Which of the crystals that contain gallium has the wanted minimum direct gap

Here we look for a crystal among 11 crystals that contain gallium with a minimum direct gap of 0.801 eV, within 0.200 eV, calculating the minimum direct gap with mBJ in VASP 6.6.1 candidate by candidate. Each crystal structure had first been relaxed with PBEsol, and these calculations build on that.

Below is the mean atomic mass of each candidate, known beforehand.

| candidate | structure | mean atomic mass (u) |
|---|---|---|
| AlGaInSb3 | P3m1 | 96.1 |
| MgGa2O4 | spinel | 32.5 |
| Ga2SbAs | P-4m2 | 84.0 |
| Zn2AlGa3O8 | R-3m | 35.4 |
| Ga2CuAgSe4 | I-4 | 78.3 |
| AlGa2As3 | P6_3mc | 65.2 |
| YGa2InO6 | R3 | 43.9 |
| LuGaO3 | R3c | 58.5 |
| Ga5SbP4 | I-4 | 59.4 |
| Sc2AlGa3PN5 | P3 | 35.6 |
| AlGaBN3 | P3m1 | 24.9 |

As a guide, earlier results show that crystals that contain gallium with a higher mean atomic mass mostly have a smaller minimum direct gap.

First up is Sc2AlGa3PN5, with a result of 3.283 eV.

To bring the value down, a crystal with a higher mean atomic mass is needed. AlGa2As3, with a mean atomic mass of 65.2 u, gives 1.702 eV.

A linear estimate from the last two results points to a mean atomic mass of about 82.1 u. Ga2SbAs, at 84.0 u, is the nearest of those left, and its result is 0.749 eV.

This crystal is within the tolerance, and the search is complete.